Goal for ZnTe (zinc blende): find the biaxial strain in the (001) plane that gives a mean nearest-neighbour distance of 2.648 Å, to within 0.001 Å. Runs are done in SIESTA at the PBEsol level. We can set up runs at -1, -0.5, 0, +0.5 and +1 % and at no other setting.

At 0 % the result is 2.655 Å. Current value too high. As stretching a crystal usually moves its atoms apart, -0.5 % is the setting to try now. It gives 2.651 Å. Straight-line estimate: -0.87 %. The run at -1 %, nearest to it, yields 2.648 Å. That is within the tolerance of the target, so the search stops here.